Problem: for CoNiSiGe (Pmc2_1), which strain along [010] under uniaxial stress brings the transverse strain to 0.42 % within 0.06 %? Each trial is a PBEsol calculation in VASP 6.6.1. Only the settings -1.5, -0.75, +0.75 and +1.5 % can be used for runs.

At +0.75 %, the first run gives −0.28 %. Because a crystal that is stretched in one direction usually shrinks across it, a result that is too low calls for −0.75 % next. It gives 0.28 %. The last step went the right way but not far enough, so the next run is at −1.5 %, further on. It gives 0.60 %. No setting meets the tolerance. The target 0.42 % lies between the results for the neighbours −1.5 % and −0.75 %, but neither is close enough. The nearer is −0.75 %, with 0.28 %, and a straight line between the two reaches 0.42 % at about −1.08 %.

The complete sequence of runs is given in the table that follows.

```
strain (%),transverse strain (%)
0.75,-0.28
-0.75,0.28
-1.5,0.60
```